Calculations with GFN1-xTB in tblite are used to find out at which biaxial strain in the (001) plane the strain normal to the plane of Si3Ge4Sn (P-43m) equals 0.997 %, within 0.200 %. Only the following settings are available for runs: -2, -1, +1 and +2 %.

A first calculation at -2 % yields 2.164 %. Here a crystal that is stretched in a plane usually gets thinner across it. With the value so far too high, that places the next run at -1 %, and the result there is 1.081 %. That is within the tolerance, and the search is complete.